Target: a minimum direct gap of 2.4 eV, within 0.2 eV, among 13 crystals with the zinc-blende structure. Method: GLLB-SC in GPAW 26.7.0, one candidate per run. All calculations start from structures that were relaxed earlier with PBEsol. The table gives the known mean atomic mass of all candidates.

| candidate | mean atomic mass (u) |
|---|---|
| MgSe | 52 |
| AlP | 29 |
| BeS | 21 |
| GaSb | 96 |
| LiI | 67 |
| BeSe | 44 |
| ZnSe | 72 |
| AlAs | 51 |
| ZnS | 49 |
| ZnTe | 96 |
| CdS | 72 |
| AlN | 20 |
| AlSb | 74 |

Among crystals with the zinc-blende structure, a higher mean atomic mass has mostly gone together with a smaller minimum direct gap in earlier results. The search uses this as a guide. ZnS is calculated first, and its minimum direct gap is 3.8 eV. Since the value is too high, the next crystal should have a higher mean atomic mass. The choice is LiI, at 67 u, and it yields 7.4 eV. With LiI the value moved away from the target, contrary to the rule of thumb. The mean atomic mass evidently does not decide everything, and the search goes on. Because the last result exceeds the target, GaSb is taken next for its higher mean atomic mass of 96 u. Its result is 0.3 eV. Because the last result falls short of the target, ZnSe is taken next for its lower mean atomic mass of 72 u. Its result is 2.4 eV. With this the search is complete. This crystal meets the target of 2.4 eV within the tolerance.